**Tuning the distance to the site's neighbours of LaAlO3 (R-3c) by share of Al replaced by Ru**

For LaAlO3 (R-3c), we look for the share of Al replaced by Ru that brings the distance to the site's neighbours to 1.920 Å, allowing a tolerance of 0.006 Å. Each run is a calculation with PET-OMat-S in UPET 0.3.1. It is worth stating the constraint explicitly: the only settings available for runs are 0, 7.14, 12.5 and 25 %.

The first run, at 25 %, gives 2.043 Å. With the first run at one end of the range and its value too high, there is only one direction left to search. 12.5 % comes next and yields 2.034 Å. Since the change went the right way but not far enough, the next run is at 7.14 %. It gives 2.023 Å. We are closer, though not yet there. Continuing to 0 %, we find 1.921 Å. This is within the tolerance, and the search is complete after four runs.